# A hunt through crystals of space group P-4m2 for a given elastic constant C11

Among 8 crystals of space group P-4m2, we seek one whose elastic constant C11 is 80 GPa, within 4 GPa. Calculations with SevenNet-l3i5 in SevenNet 0.13.0 check the candidates one at a time. Earlier calculations supply one number per candidate: its volume per atom. The table gives these numbers.

| candidate | volume per atom (Å³) |
|---|---|
| GaInAs2 | 26.702 |
| Al4AsP3 | 21.396 |
| In3AgAs2Se2 | 29.340 |
| Al3AgAs2Se2 | 24.581 |
| GaInP2 | 23.539 |
| GaInBi2 | 36.544 |
| GaInSb2 | 33.107 |
| GaInN2 | 13.822 |

For crystals of space group P-4m2, earlier results point one way. When the volume per atom is larger, the elastic constant C11 is mostly lower. That helps decide which candidate to try.

For Al4AsP3, the first candidate, the elastic constant C11 is 145 GPa. That is too high. So the next crystal should have a larger volume per atom. We pick In3AgAs2Se2, with 29.340 Å³. It gives 78 GPa. This crystal is the one that was sought, and the search stops.